We seek the biaxial strain in its plane at which PtSn2Se2S4 (single layer) has a maximum zone-centre phonon frequency without LO shift of 322.9 cm⁻¹ (tolerance 0.8 cm⁻¹). The maximum zone-centre phonon frequency without LO shift is calculated with PBE, using the unnamed code. We may carry out runs at -1.6, -0.8, 0, +0.8 and +1.6 % and at no intermediate or additional settings.

A first calculation at 0 % yields 314.0 cm⁻¹. Too low, but the direction cannot be judged from one point. A second run at -0.8 % gives 318.2 cm⁻¹. A linear estimate from the last two runs puts the target near -1.70 %. We take the closest setting, -1.6 %, and obtain 322.5 cm⁻¹. This is within the tolerance of the target, so the search ends here.